We want the lattice parameter c of Si2GeN4 (R3m) at 14.21 Å, within 0.08 Å. Calculations with PBE in the unnamed code tell us which share of Si replaced by Sn achieves this. Runs are available at 0, 25, 50, 75 and 100 % and at no other setting, so the answer must be one of these.

Our first setting is 100 %. It gives 15.34 Å. Our first choice is the setting at one end of the range, and the result is too high. Only one side is left to search. We continue with 50 %, which gives 14.58 Å.

A linear estimate from the last two runs points to about 26 %. We run at 25 %, the closest setting we have, and get 14.16 Å. We are now within the tolerance, so no further run is needed. The search takes three runs in total.